## A prescribed volume per atom for CoNiSi4 (P4/mmm) and the pressure required to reach it

The aim is to find the pressure that brings the volume per atom of CoNiSi4 (P4/mmm) to 12.899 Å³, within 0.030 Å³. This is done by a sequence of calculations with CHGNet 0.3.0 in the chgnet package. The settings open to calculation are restricted to 0, 1.5, 3 and 6 GPa.

The search is begun at 3 GPa, where 12.742 Å³ is obtained. Because the current result is too low and pressure lowers the volume per atom, the search proceeds to 0 GPa. The value found there is 13.057 Å³. If the last two runs are joined by a straight line, the target is reached at about 1.5 GPa. The nearest setting that can be used is 1.5 GPa, where the value is 12.888 Å³. The tolerance is thereby met, and no further runs are needed.